The question is which of 8 crystals with the wurtzite structure has a lattice parameter a of 4.56 Å, to within 0.06 Å. The lattice parameter a is calculated for one candidate at a time with PBEsol+D3 in SIESTA. For guidance, the known mean atomic mass of each candidate:

```
candidate	mean atomic mass (u)
InAs	95
AlN	20
CdTe	120
SiC	20
ZnTe	96
InN	64
CdO	64
HgTe	164
```

For crystals with the wurtzite structure, earlier data show a larger lattice parameter a mostly accompanying a higher mean atomic mass. That trend informs which candidate comes next. The first candidate is ZnTe, and its lattice parameter a comes out as 4.26 Å. Since that is too low, CdTe is run next for its higher mean atomic mass (120 u). It gives 4.56 Å. This is the crystal we were looking for, so the search stops here.